Which of these 10 magnesium-doped crystals comes to a change in volume per atom of -0.4 % within 0.1 %? Candidates are taken one at a time, with HSE06 calculations in the unnamed plane-wave code.

The distance to the site's neighbours of each candidate is known from earlier calculations:

| candidate | crystal structure | defect | mean distance to neighbours (Å) |
|---|---|---|---|
| TiSi2 | Fddd | Mg-doped, cell of 36 atoms | 2.7532 |
| In2SnBi2 | C2/m | Mg-doped, cell of 30 atoms | 3.0688 |
| MnB2 | P6/mmm | Mg-doped, cell of 24 atoms | 2.3659 |
| SrTiO3 | I4/mcm | Mg-doped, cell of 40 atoms | 2.6973 |
| Al4Ga2As3P3 | P3m1 | Mg-doped, cell of 48 atoms | 2.4910 |
| InPd3 | I4/mmm | Mg-doped, cell of 32 atoms | 2.8158 |
| ZnTe | wurtzite | Mg-doped, cell of 36 atoms | 2.7644 |
| SiO2 | P3_221 | Mg-doped, cell of 27 atoms | 1.9106 |
| Pd5GeSn | P4/mmm | Mg-doped, cell of 28 atoms | 2.8309 |
| BaSi2 | Pnma | Mg-doped, cell of 24 atoms | 2.6824 |

For magnesium-doped crystals, earlier data show a smaller change in volume per atom mostly accompanying a larger distance to the site's neighbours. That trend informs which candidate comes next.

Starting with Mg-doped MnB2: 2.0 %. Too high. Moving to a larger distance to the site's neighbours, we try Mg-doped BaSi2 (2.6824 Å), which gives 0.6 %. Linear estimate from the last two results: a distance to the site's neighbours of about 2.9085 Å. The closest remaining candidate is Mg-doped Pd5GeSn, at 2.8309 Å, which gives -0.5 %. This crystal meets the target of -0.4 %, so no further candidates need checking.